The question is which biaxial strain in the (0001) plane brings the density of Al2GaAs3 (P3m1) to 4.126 g/cm³ within 0.005 g/cm³. I calculate this with r2SCAN in the unnamed code. Only the settings 0, +0.5, +1 and +1.5 % can be calculated here.

I start at 0 %, which gives 4.222 g/cm³. The value so far is too high. Since stretching a crystal usually lowers its density, I moved to +0.5 %, which gave 4.189 g/cm³.

A linear estimate from the last two runs puts the target near +1.45 %, so I run at +1.5 %, the closest available setting. It gives 4.126 g/cm³. It meets the target of 4.126 g/cm³ within the tolerance, so I made no further runs.